PbSe (rock salt): solving for the pressure at a given elastic constant C11

We want the pressure at which PbSe (rock salt) has an elastic constant C11 of 138 GPa, to within 4 GPa. The runs use PBE in Quantum ESPRESSO. The available settings are 0, 2, 4, 6 and 8 GPa. There are no runs at any other setting.

The first run is at 8 GPa and gives 204 GPa. We started at one end of the settings and landed too high. So the search continues on the only side left, with 4 GPa, giving 161 GPa. On a straight line through the last two results, the target sits at about 1.9 GPa. At 2 GPa, the nearest setting, we get 139 GPa. That meets the target of 138 GPa within the tolerance, which ends the search.

The table lists every run described above, in the order in which they were made.

| pressure (GPa) | C11 (GPa) |
|---|---|
| 8 | 204 |
| 4 | 161 |
| 2 | 139 |